The question is at which strain along [111] under uniaxial stress the volume per atom of TiPtGe (half-Heusler) reaches 17.397 Å³, within 0.010 Å³. Calculations with PBEsol in Quantum ESPRESSO answer it. Runs are available only at -1, 0, +1 and +2 %.

At 0 %, the first run gives 17.242 Å³. The last result was too low. The next setting was chosen on the side indicated by a known effect. That effect is that stretching a crystal usually gives it more volume. With +2 %, the value is 17.393 Å³. This is within the tolerance of the target, so the search stops.